**Search over share of Bi replaced by Sb for a target band gap in Bi2TeSe2 (single layer)**

The aim here is to find the share of Bi replaced by Sb at which the band gap of Bi2TeSe2 (single layer) reaches 0.848 eV within 0.010 eV, using PBE calculations in Quantum ESPRESSO. Runs are available at 0, 33.3, 50, 83.3 and 100 % and at no other settings, which means the setting in question can only be one of these.

Starting at 33.3 %, the calculation gives 0.883 eV. Being too high, this value calls for a second run to settle the direction, made at 50 % and giving 0.854 eV. This lies within the tolerance, so the search ends here after two runs.